Finding a crystal with a chosen shear modulus among crystals with the wurtzite structure

Target: a shear modulus of 316.5 GPa, within 3.0 GPa. Candidates: 10 crystals with the wurtzite structure. I calculate them one by one with MACE-MPA-0, in MACE 0.3.16.

The volume per atom of every candidate is already known from earlier calculations. I list them here.

<table>
<tr><th>candidate</th><th>volume per atom (Å³)</th></tr>
<tr><td>BeS</td><td>14.680</td></tr>
<tr><td>BN</td><td>5.852</td></tr>
<tr><td>MgTe</td><td>34.481</td></tr>
<tr><td>InSb</td><td>36.092</td></tr>
<tr><td>GaN</td><td>11.675</td></tr>
<tr><td>InP</td><td>26.676</td></tr>
<tr><td>BAs</td><td>14.059</td></tr>
<tr><td>ZnS</td><td>20.273</td></tr>
<tr><td>ZrC</td><td>15.164</td></tr>
<tr><td>SnC</td><td>16.306</td></tr>
</table>

Previous results for crystals with the wurtzite structure link volume per atom and shear modulus. Those with a larger volume per atom mostly have a lower shear modulus, and I choose on that basis. I start with InSb. Its shear modulus comes out at 17.9 GPa. Below target. The next choice is BN, with a smaller volume per atom of 5.852 Å³, giving 316.1 GPa. That is the crystal sought. I needed two runs to find it.